**Screening of crystals with the fluorite structure for a target linear thermal expansion coefficient at 300 K**

Calculations with PBEsol in VASP 6.6.1 are used to find, among 12 crystals with the fluorite structure, a crystal whose linear thermal expansion coefficient at 300 K equals 18 ×10⁻⁶/K to within 1 ×10⁻⁶/K. Only one candidate is calculated at a time.

The following table lists the bulk modulus of the candidates as determined in earlier calculations.

| candidate | bulk modulus (GPa) |
|---|---|
| CoSi2 | 194.65 |
| CaCl2 | 43.62 |
| PdGe2 | 114.78 |
| BaF2 | 62.54 |
| IrSn2 | 128.83 |
| PtSi2 | 167.43 |
| VH2 | 190.72 |
| SrBr2 | 31.71 |
| PtGe2 | 131.33 |
| PtSn2 | 107.95 |
| CaH2 | 46.46 |
| ScH2 | 102.99 |

Earlier results for crystals with the fluorite structure show that those with a higher bulk modulus mostly have a smaller linear thermal expansion coefficient at 300 K. This was used to guide the choice of candidates.

The calculation for SrBr2, chosen as the first candidate, gives 25 ×10⁻⁶/K.

This result is too high, so a crystal with a higher bulk modulus is taken next: ScH2, with a bulk modulus of 102.99 GPa. It gives 6 ×10⁻⁶/K.

From a linear estimate, a bulk modulus of about 57.97 GPa is expected to give the target. The calculation is therefore performed for BaF2 (62.54 GPa), the closest remaining candidate, giving 18 ×10⁻⁶/K.

This is within the tolerance of the target, 18 ×10⁻⁶/K, and this crystal is therefore identified as the one sought. The search ended after three runs.